Calculations with PBEsol in VASP are used to find the pressure for which Ni7IrSi8 (Cm) attains a lattice parameter c of 5.592 Å, to within 0.004 Å. The settings considered here are restricted to 0, 2, 4 and 6 GPa.

Starting at 0 GPa, the calculation gives 5.649 Å. It is known that pressure usually shortens the lattice parameters. With the current value too high, the calculation was therefore repeated at 4 GPa, which yielded 5.604 Å. A straight line through the last two runs reaches the target at about 5.1 GPa. The nearest available setting, 6 GPa, gives 5.583 Å. The search therefore ends without a suitable setting. Although 5.592 Å is bracketed by the results for 4 GPa and 6 GPa, neither is close enough. 6 GPa comes nearest, giving 5.583 Å. By linear interpolation, the target would be reached at about 5.1 GPa.